Finding the pressure that gives Ca2TaSnO6 (P4/mmm) a target volume per atom

For Ca2TaSnO6 (P4/mmm), the pressure is changed until the volume per atom comes to 12.0 Å³, within 0.1 Å³. Method: LDA. Program: VASP 6.6.1. Runs are available only at 0, 2.5, 5 and 10 GPa.

At 0 GPa, the first run gives 12.7 Å³. The value is too high, and pressure lowers the volume per atom. So 2.5 GPa comes next. It gives 12.5 Å³. A linear estimate from the last two runs puts the target at about 8.8 GPa. The next run is at 10 GPa, the nearest setting. Result: 12.0 Å³. That is close enough to 12.0 Å³. Search done after three runs.